The task is to find, among 14 crystals of space group P2_13, one whose volume per atom is 10.6 Å³ to within 0.5 Å³. Each candidate is calculated in turn with r2SCAN in VASP.

The table below lists the candidates with their mean atomic mass, which is already known.

| candidate | mean atomic mass (u) |
|---|---|
| RhPSe | 71 |
| MoGe | 84 |
| MoSi | 62 |
| PdSbSe | 102 |
| OsSi | 109 |
| GaHO2 | 26 |
| PtSnSe | 131 |
| BeAu | 103 |
| CrSi | 40 |
| MoSn | 107 |
| PdSbTe | 119 |
| PdBiTe | 148 |
| ReGe | 129 |
| CoSi | 44 |

We can be guided by a trend seen before in crystals of space group P2_13: those with a higher mean atomic mass mostly have a larger volume per atom. The first candidate is ReGe, and its volume per atom comes out as 14.7 Å³. The result is above the target. The next candidate should have a lower mean atomic mass, so we take PdSbSe (102 u) and obtain 21.7 Å³. This goes against our rule of thumb: PdSbSe lies further from the target. Clearly the mean atomic mass does not decide everything, and the search goes on. Since the value is too high, we look for a lower mean atomic mass. GaHO2, at 26 u, gives 7.5 Å³. Drawing a straight line through the last two points, we expect the target near a mean atomic mass of 43 u. The closest remaining candidate is CoSi, at 44 u, which yields 10.5 Å³. This is the crystal we were looking for, so the search ends after four runs.